For GeSnO4 (Cmmm), we search for the strain along [010] under uniaxial stress that gives a transverse strain of −0.22 % within 0.03 %. The runs use PBEsol in VASP. Calculations are available only at -3, -1.5, +1.5 and +3 %.

A first run at +1.5 % yields −0.12 %.

Because a crystal that is stretched in one direction usually shrinks across it, a result that is too high points to +3 %. That setting gives −0.22 %.

The tolerance is met, and the search ends here.